Screening films that contain cobalt for a given density of states near the Fermi level

Using PBEsol in VASP, we calculate the density of states near the Fermi level of 14 films that contain cobalt one by one until a value of 1.163 states/eV per atom, within 0.030 states/eV per atom, is found.

Earlier calculations provide the mean nearest-neighbour distance of each candidate, listed as follows.

| candidate | crystal structure | film | mean nearest-neighbour distance (Å) |
|---|---|---|---|
| Ti2Co3Si4(111) | – | 9 Å, Ti at the surface | 2.2917 |
| Al2CoNi(110) | P4/mmm | 4.0 Å | 2.4546 |
| CoAg(11-20) | R-3m | 8.0 Å | 2.4681 |
| VCo2Si3(111) | – | 12 Å, V at the surface | 2.2943 |
| CoCu(11-20) | R-3m | 6.1 Å | 2.3678 |
| CoNi2Si3(010) | – | 10 Å, Co at the surface | 2.2930 |
| CoRuSi2(110) | P4/mmm | 4.1 Å | 2.3665 |
| CoPt(001) | – | 9 Å, Pt at the surface | 2.5287 |
| AlCo2Ru(110) | – | 8 Å, Ru at the surface | 2.4449 |
| CoNiGe2(010) | Pmn2_1 | 10.5 Å | 2.3330 |
| CoReSi2(001) | P2_1 | 4.7 Å | 2.3544 |
| Co3Ni2Si10(001) | C2/m | 8.0 Å | 2.2885 |
| Co3Ge2(11-20) | P-6m2 | 5.8 Å | 2.3479 |
| Al6Co(100) | I4/mmm | 7.0 Å | 2.5960 |

Earlier results for films that contain cobalt show that those with a larger mean nearest-neighbour distance mostly have a higher density of states near the Fermi level. This guides the choice of candidates. We start with Co3Ni2Si10(001), which gives 0.498 states/eV per atom. Since the result falls short of the target, the next candidate has a larger mean nearest-neighbour distance. This is CoAg(11-20) (2.4681 Å), which gives 1.151 states/eV per atom. With a result matching 1.163 states/eV per atom, this crystal is the one sought, identified after two runs.